# Steering CsRb3H4 (Pm-3m) towards a target volume per atom through the strain along [110] under uniaxial stress

We set out to find which strain along [110] under uniaxial stress gives CsRb3H4 (Pm-3m) a volume per atom of 27.19 Å³, within 0.02 Å³, by calculating with PBEsol in GPAW 26.7.0. The choice is limited, as the calculations can be carried out only at -0.75, 0, +0.75 and +1.5 %.

The first run, at +1.5 %, gives 27.39 Å³. At this point the value is too high. It is well established that stretching a crystal usually gives it more volume, so 0 % is the sensible next step. It gives 27.18 Å³. That lies within the tolerance, and no further runs are needed. Between the runs, an interpolation puts exactly 27.19 Å³ at about +0.071 %.